The task is to find, among 14 crystals of space group I4mm, one with an effective electron mass of 0.36 mₑ within 0.02 mₑ. Candidates are calculated one after another using PBEsol in VASP.

The following table gives the band gap for each candidate, as found in earlier calculations.

| candidate | band gap (eV) |
|---|---|
| Ca3NbAlO7 | 0.61 |
| K3NaBr2O | 1.05 |
| LaMgAlO4 | 2.37 |
| Sr4H4BrCl3 | 3.74 |
| LaMgScO4 | 2.73 |
| Ba3HfTiO7 | 1.87 |
| Y2Bi3SbBr2O8 | 0.92 |
| K4Mg4Sb3P | 1.27 |
| LuMgAlO4 | 1.55 |
| ZrHfPb3O7 | 1.84 |
| ZrHfPb2O6 | 2.15 |
| YScInN3 | 0.56 |
| Ba4BiPSe | 0.30 |
| MgSnPb3S5 | 0.38 |

Among crystals of space group I4mm, a larger band gap has mostly gone with a larger effective electron mass in earlier results. This helps us decide which candidate to try.

The first candidate is Sr4H4BrCl3, whose effective electron mass comes out at 0.53 mₑ. Too high. A smaller band gap should help, so LaMgScO4 is next, with a band gap of 2.73 eV. It gives 0.63 mₑ. Contrary to the rule of thumb, LaMgScO4 takes us further from the target. Clearly the band gap does not decide everything, but we carry on. Since the value is too high, we try K3NaBr2O, whose band gap is smaller at 1.05 eV. The result is 0.38 mₑ. This crystal meets the requirement, so no further candidates need to be checked.